### Ta3TeS5 (single layer): reaching a target film height by varying the biaxial strain in its plane

We vary the biaxial strain in its plane for Ta3TeS5 (single layer). The goal is a film height of 3.38 Å, within 0.01 Å. The calculations use PET-OMat-S in UPET. Only a fixed set of settings is available. These are 0, +1, +2 and +4 %.

We begin with 0 %. This gives 3.53 Å. The first run was made at an extreme setting. Its result was too high. That leaves only the settings on one side. The next choice is +1 %, which gives 3.49 Å. A linear estimate from the last two runs points to about +3.8 %. We take the nearest setting, +4 %. The result is 3.38 Å. This value is close enough to the target. No further runs are needed.